Determination of the share of Se replaced by Te required for a target entropy at 298 K in TlBiSe2 (R-3m)

Calculations at the PET-OMAD-S level with UPET 0.3.1 were used to find the share of Se replaced by Te for which the entropy at 298 K of TlBiSe2 (R-3m) equals 55.14 J/(K·mol of atoms) to within 0.06 J/(K·mol of atoms). Only the settings 0, 25, 75 and 100 % could be sampled in the calculations.

The first calculation, performed at 75 %, yielded 54.95 J/(K·mol of atoms). The first result is below the target, so a second point at 100 % was calculated to find the direction of change. A value of 55.11 J/(K·mol of atoms) was obtained. The deviation from the target of 55.14 J/(K·mol of atoms) is smaller than the tolerance, and the search was stopped at this point.